# Search for the biaxial strain in the (0001) plane that gives GaInGe2Te5 (P3m1) a target mean nearest-neighbour distance

The question is at which biaxial strain in the (0001) plane the mean nearest-neighbour distance of GaInGe2Te5 (P3m1) reaches 2.8998 Å, within 0.0020 Å. Calculations with rev-vdW-DF2 in VASP 6.6.1 answer it. Calculations can be performed at -2, -1, 0, +1 and +2 % and at no other setting.

The first run is made at 0 %. It gives 2.8893 Å. Status: the value is too low. Known relation: stretching a crystal usually moves its atoms apart. Next setting: +2 %. Result: 2.9111 Å. Drawing a straight line through the last two runs puts the target at about +1.0 %. The run is made at +1 %, as close as possible. It gives 2.9002 Å. This lies within the tolerance. The search ends after three runs.